### Searching crystals that contain tungsten for a chosen formation energy

Among 12 crystals that contain tungsten, which one has a formation energy of -0.96 eV/atom (within 0.02 eV/atom)? We compute candidates singly with r2SCAN+D3(BJ) in GPAW.

From earlier calculations we already know the volume per atom of every candidate. The table collects these values.

```
candidate    structure  volume per atom (Å³)
TiWSe2S2          P3m1                19.761
TiWSe4            Pmma                21.173
TiWTe2Se2        P-6m2                23.485
W2Te3Se             Pm                24.738
WTeS               R3m                21.281
NbWTe2S2            Cm                21.848
TaWSeS3           P3m1                19.266
TaWSe2S2            Pm                20.012
TaWSe3S           P3m1                20.593
W4TeSe3S4           Pm                19.763
TaNbW2Se4S4         Pm                19.983
NbW3Se8             Pm                20.982
```

We let earlier results guide the choice: for crystals that contain tungsten, the formation energy is mostly higher where the volume per atom is larger.

TiWSe4 comes first. Its formation energy is -0.83 eV/atom. Since the value is too high, we choose TaWSe3S, with a smaller volume per atom of 20.593 Å³, and obtain -0.87 eV/atom. A linear estimate from the last two results suggests a volume per atom of roughly 19.288 Å³. The closest remaining candidate is TaWSeS3 (19.266 Å³), which yields -1.05 eV/atom. Fitting a straight line to the last two results places the target at a volume per atom of about 19.930 Å³. TaNbW2Se4S4, at 19.983 Å³, is the closest of those left, and its result is -0.96 eV/atom. The result satisfies the target -0.96 eV/atom, so the search ends here. It takes four runs.